Which crystal has a maximum zone-centre phonon frequency without LO shift of 759 cm⁻¹, within 30 cm⁻¹? There are 9 crystals of space group P3_221 to choose from. We calculate the maximum zone-centre phonon frequency without LO shift for one at a time, with PBEsol in Quantum ESPRESSO.

The table lists the mean nearest-neighbour distance for each candidate. These values come from earlier calculations.

| candidate | mean nearest-neighbour distance (Å) |
|---|---|
| SiSe2 | 2.30 |
| SiS2 | 2.14 |
| CO2 | 1.39 |
| Se | 2.44 |
| GeO2 | 1.75 |
| S | 2.07 |
| SnO2 | 1.96 |
| SiO2 | 1.62 |
| TiO2 | 1.81 |

Earlier results for crystals of space group P3_221 show that those with a larger mean nearest-neighbour distance mostly have a lower maximum zone-centre phonon frequency without LO shift. We use this to choose the next candidate.

Start with SiS2. Its maximum zone-centre phonon frequency without LO shift is 535 cm⁻¹. The result lies below the target. So we turn to TiO2, which has a smaller mean nearest-neighbour distance of 1.81 Å. Its value is 974 cm⁻¹. Draw a straight line through the last two points. It meets the target near a mean nearest-neighbour distance of 1.97 Å. The closest remaining candidate is SnO2 (1.96 Å). The result is 753 cm⁻¹. The search ends here, since this crystal is the one we looked for.